Calculations with PBE in VASP are run on 9 crystals of space group P4mm that contain germanium, one after the other, until one has a degree of spin polarisation near the Fermi level of 17.9 % within 1.0 %.

For each candidate, the mean atomic mass is known in advance. The values are:

| candidate | mean atomic mass (u) |
|---|---|
| Al2CoNi2Ge | 50 |
| Mn2Al2GaGe | 51 |
| CoRuSiGe | 65 |
| FeCoSiGe | 54 |
| CoNiSiGe | 55 |
| Sc2V2SiGe | 49 |
| CeTi2Ge2Sb | 84 |
| Mn3GaFe3Ge | 59 |
| AlCoRuGe | 65 |

Earlier data on crystals of space group P4mm that contain germanium show a trend. A higher mean atomic mass mostly comes with a higher degree of spin polarisation near the Fermi level. First candidate: CoNiSiGe. Result: 34.0 %. Too high. Next is Sc2V2SiGe, whose mean atomic mass is lower at 49 u. The result is 6.1 %. From a straight line through the last two points, the target lies near a mean atomic mass of 52 u. We take Mn2Al2GaGe, at 51 u, and get 7.2 %. Too low. Next is FeCoSiGe, whose mean atomic mass is higher at 54 u. The result is 17.6 %. This is the crystal sought. The search ends after four runs.